Tuning GaAs (wurtzite) to a wanted strain normal to the plane by varying the biaxial strain in the (10-10) plane

The question is at which biaxial strain in the (10-10) plane the strain normal to the plane of GaAs (wurtzite) reaches -0.60 %, within 0.10 %. I answered it with PBEsol calculations in the unnamed plane-wave code. You can't pick an arbitrary value here. Runs are possible only at -2, -1, +1 and +2 %.

I started at +2 %, which gives -1.05 %. At this point the result is too low. The physics helps here: a crystal that is stretched in a plane usually gets thinner across it. So +1 % is the sensible next step, and it returns -0.54 %. That is within the tolerance, so the search stops here. Interpolated between the runs, the setting for exactly -0.60 % is about +1.12 %.